This section determines, by r2SCAN calculations in VASP, the strain along [0001] under uniaxial stress that brings the density of HfN (NiAs type) to 13.894 g/cm³ with a tolerance of 0.010 g/cm³. The available runs are restricted to -2.25, -1.5, -0.75 and 0 %.

The search begins at -1.5 %, where the value is 14.027 g/cm³.

It is known that stretching a crystal usually lowers its density. With the present value too high, the search therefore moves to 0 %, which returns 13.889 g/cm³. With this the target of 13.894 g/cm³ is met to within tolerance, and no further runs are needed.